For CdTe (zinc blende), I searched for the biaxial strain in the (001) plane that brings the volume per atom to 34.107 Å³ ± 0.020 Å³. All runs used PBEsol in VASP 6.6.1. Only the settings -0.5, 0, +0.5 and +1 % are open to me for calculations.

I began with a run at 0 %, which gave 34.216 Å³. The last value was too high. Because stretching a crystal usually gives it more volume, I chose −0.5 % for the next run, and it gave 34.104 Å³. The result lies within the tolerance of the target, so no further runs are needed.